Among 13 crystals of space group R3, a crystal with a transverse speed of sound of 4.688 km/s, within 0.090 km/s, was sought. Candidates were calculated one after another using MACE-MPA-0 in MACE.

The table below gives the known mean atomic mass of each candidate.

| candidate | mean atomic mass (u) |
|---|---|
| Sc2AlInO6 | 32.8 |
| YAl3O6 | 26.6 |
| Na2Li2Ta3NbO12 | 44.4 |
| MgCdGeSnO6 | 42.4 |
| AlGa5N6 | 38.3 |
| Zn4Si3GeO12 | 30.5 |
| LiCuIr2O6 | 55.1 |
| BaScAlB2O7 | 28.6 |
| AlGaIn2O6 | 42.2 |
| Y2AlInO6 | 41.6 |
| Mg2HfSnO6 | 44.2 |
| Si5SnC6 | 27.6 |
| Ru8SiGe7 | 84.1 |

For crystals of space group R3, earlier results indicated that transverse speed of sound mostly fell as mean atomic mass rose, with a higher mean atomic mass giving a lower transverse speed of sound. Candidates were chosen accordingly. For the first candidate, Sc2AlInO6, the calculated transverse speed of sound was 4.153 km/s. To bring the value up toward the target, YAl3O6 was taken next for its lower mean atomic mass of 26.6 u. The result was 4.663 km/s. With a result within the tolerance around the target of 4.688 km/s, this crystal was taken as the match after two runs.